# Finding the pressure that gives TiSiC2 (P6_3mc) a chosen lattice parameter a

At which pressure does the lattice parameter a of TiSiC2 (P6_3mc) come to 3.18 Å, within 0.01 Å? This is answered with calculations using CHGNet 0.3.0 in the chgnet package. The choice is limited to 0, 4, 8 and 12 GPa, because runs were possible only at these settings.

The first run, at 0 GPa, gives 3.20 Å. Up to this point the value was too high. It is known that pressure usually shortens the lattice parameters, so the search moved to 4 GPa and obtained 3.18 Å. The result lies close enough to 3.18 Å to count as a match, and the search stopped here.